**Finding the biaxial strain in the (0001) plane at which SiC (R3m) reaches a target in-plane stress**

The task is to tune the biaxial strain in the (0001) plane for SiC (R3m) until its in-plane stress is -4.29 GPa, give or take 1.00 GPa. Each run is a PBEsol calculation in the unnamed code. The setting is limited to a fixed set. It can take -1.6, -0.8, +0.8 and +1.6 %, and nothing in between.

First run: -1.6 %. Result: -10.21 GPa. The value so far is too low. Since more stretching needs more tensile stress, the next setting is +0.8 %. It gives 4.63 GPa. Draw a straight line through the last two points. It hits the target near -0.64 %. The next run is at -0.8 % and gives -4.94 GPa. This meets the target of -4.29 GPa. The search took three runs.